GaInSeS (P-6m2): density controlled by pressure

Calculations with PBE+D3(BJ), carried out in VASP 6.6.1, are used to find the pressure that brings the density of GaInSeS (P-6m2) to 5.33 g/cm³, within 0.03 g/cm³. Calculations are available only at the following settings: 0, 2, 4 and 6 GPa.

The first run, at 0 GPa, gives 4.85 g/cm³. So far the result is too low, and pressure raises the density. The search therefore moves to 2 GPa, which gives 5.13 g/cm³.

The last two runs, joined by a straight line, point to roughly 3.4 GPa. 4 GPa is the closest setting available and yields 5.34 g/cm³. The search is complete after three runs, since the result lies within the tolerance.